## Finding the pressure at which GaCu6Sb (Pmm2) reaches a target mean nearest-neighbour distance

This search varies the pressure for GaCu6Sb (Pmm2) until its mean nearest-neighbour distance comes within 0.01 Å of 2.57 Å. Each run uses SevenNet-0 in SevenNet 0.13.0. Runs are possible only at 0, 5, 10 and 15 GPa.

At 0 GPa, the first result is 2.60 Å.

The value so far is too high. Since pressure usually brings the atoms closer together, the next run uses 10 GPa. It gives 2.54 Å.

The linear estimate from the last two runs is about 5.0 GPa. We run at 5 GPa, the closest available setting, and get 2.57 Å.

The value falls within the tolerance. No further run is needed.